Which of the 13 crystals of space group P-6m2 has a maximum zone-centre phonon frequency without LO shift of 190.93 cm⁻¹, to within 30.00 cm⁻¹? The maximum zone-centre phonon frequency without LO shift is calculated for one candidate at a time with rev-vdW-DF2 in VASP.

The mean nearest-neighbour distance of each candidate is known from earlier calculations and is listed below.

| candidate | mean nearest-neighbour distance (Å) |
|---|---|
| GaBP2 | 2.0883 |
| InSe | 2.6733 |
| In2TeSe | 2.7665 |
| NbWTe4 | 2.7703 |
| BAs | 1.9563 |
| WMoSe2S2 | 2.4779 |
| AlSe | 2.4673 |
| WMo3S8 | 2.4110 |
| SnC | 2.0789 |
| B6PN5 | 1.5351 |
| GeSiC2 | 1.8290 |
| GaSe | 2.4686 |
| Ga2TeSe | 2.5228 |

Among crystals of space group P-6m2, a larger mean nearest-neighbour distance has mostly gone with a lower maximum zone-centre phonon frequency without LO shift in earlier results. The search uses this to decide which candidate to try.

For the first candidate, AlSe, the result is 449.75 cm⁻¹. Too high. The next choice is InSe, whose mean nearest-neighbour distance of 2.6733 Å is larger, and it yields 218.41 cm⁻¹. This is the crystal the search was looking for, so it ends here.